This section identifies a crystal among 14 crystals of space group P-6m2 whose mean nearest-neighbour distance equals 2.64 Å within 0.01 Å. Each candidate is calculated in turn with PBEsol in VASP 6.6.1.

The candidates and their known mean atomic mass are as follows.

| candidate | mean atomic mass (u) |
|---|---|
| CoRu2Mo | 89 |
| ZrHf9 | 170 |
| InCuPd | 95 |
| La2BeAs2Te | 94 |
| Pt2SeS | 125 |
| CoRh | 81 |
| Ta2SeS | 118 |
| Y2Fe2Ni6CuPt | 75 |
| SrPdPt4 | 162 |
| YFePt4 | 154 |
| W5Mo2N7 | 86 |
| V3Mn3Sn2 | 69 |
| Ti2SeS | 52 |
| Ru6WMo | 111 |

We select candidates using earlier results for crystals of space group P-6m2, in which a higher mean atomic mass mostly accompanies a larger mean nearest-neighbour distance.

We start with Ti2SeS and obtain a mean nearest-neighbour distance of 2.48 Å. A higher mean atomic mass should raise the result, so we calculate CoRh, with 81 u, and find 2.50 Å. The value falls short of the target. We therefore choose Ru6WMo, whose mean atomic mass is higher at 111 u, and obtain 2.67 Å. From a straight line through the two most recent results, the target corresponds to a mean atomic mass of about 106 u. The closest remaining crystal is InCuPd (95 u), with a result of 2.59 Å. After four runs, we close the search without a suitable crystal. To meet the target of 2.64 Å, the crystal needs a mean atomic mass between 95 u and 111 u according to the data and the search rule. No remaining candidate falls in this interval, and Ru6WMo comes closest at 2.67 Å.